### Finding the strain along [001] under uniaxial stress that sets the volume per atom of NiAs2 (C2/c)

Task: find the strain along [001] under uniaxial stress at which NiAs2 (C2/c) has a volume per atom of 17.21 Å³, within 0.01 Å³. The runs use PBEsol in VASP. The available settings are 0, +1, +2 and +3 %, and no others.

The calculation at 0 % comes first. It gives 17.06 Å³. The value so far is too low. We know that stretching a crystal usually gives it more volume. So the next setting is +2 %. It gives 17.21 Å³. The value lies within the tolerance, so we stop.